To find which of 12 crystals of space group C2/m has a mean nearest-neighbour distance within 0.040 Å of 2.256 Å, I calculated the candidates in turn with PET-OMAD-S, using UPET. I already had the mean atomic mass for all of them:

```
candidate,mean atomic mass (u)
Tl2SnPbTe4,155.63
Sc2GaN3,33.61
Sc5In2N7,39.46
ZrHfSn2S8,63.63
CoHgPd2O4,67.04
TaMo3N4,65.60
Y2Hf2O7,58.80
IrRu2,131.45
V2H,34.30
Mg3BiSb,80.73
CdCuS2,60.02
Y6AlGaN8,46.39
```

The choice was guided by earlier results on crystals of space group C2/m: those with a higher mean atomic mass mostly also have a larger mean nearest-neighbour distance.

I began with CdCuS2 and found a mean nearest-neighbour distance of 2.362 Å.

The result exceeded the target, and a candidate with a lower mean atomic mass was chosen, Y6AlGaN8 at 46.39 u. This gave 2.312 Å.

Too high. Next I took Sc5In2N7, whose mean atomic mass is lower (39.46 u), and got 2.229 Å.

So this is the crystal I was looking for, and I stopped after three runs.